Which of 9 crystals of four elements has a maximum zone-centre phonon frequency without LO shift of 343 cm⁻¹, within 20 cm⁻¹? To find out, the maximum zone-centre phonon frequency without LO shift was calculated for one candidate after another with PET-OMat-S in UPET.

The following table shows the mean nearest-neighbour distance of each candidate, which was obtained in earlier calculations.

| candidate | structure | mean nearest-neighbour distance (Å) |
|---|---|---|
| PtIrSiGe | P4mm | 2.4872 |
| TiMnZnPb | Pmm2 | 2.7225 |
| Fe4Co2NiPt | C2/m | 2.5315 |
| Rb2Ge2I3Cl3 | Pmmm | 2.9677 |
| TiNbAl2Ru4 | Pmm2 | 2.6081 |
| TiNb2CN2 | Amm2 | 2.2189 |
| Ti3Ta3Al2C4 | P-3m1 | 2.2667 |
| HfSi4GeN8 | Pm | 1.7727 |
| ScTaPb2O6 | P4/mmm | 2.1602 |

Previous results indicate that, for crystals of four elements, those with a larger mean nearest-neighbour distance tend to have a lower maximum zone-centre phonon frequency without LO shift. I used this to select the candidates.

The search started with TiNb2CN2, giving a maximum zone-centre phonon frequency without LO shift of 585 cm⁻¹. The value is above the target, so the next candidate has a larger mean nearest-neighbour distance. This is Fe4Co2NiPt (2.5315 Å), which gives 291 cm⁻¹. The last two results give a linear estimate of about 2.4762 Å for the mean nearest-neighbour distance. Among those left, PtIrSiGe comes nearest at 2.4872 Å, and its result is 327 cm⁻¹. As this falls within the tolerance, this crystal is the one sought, and no further crystals were examined.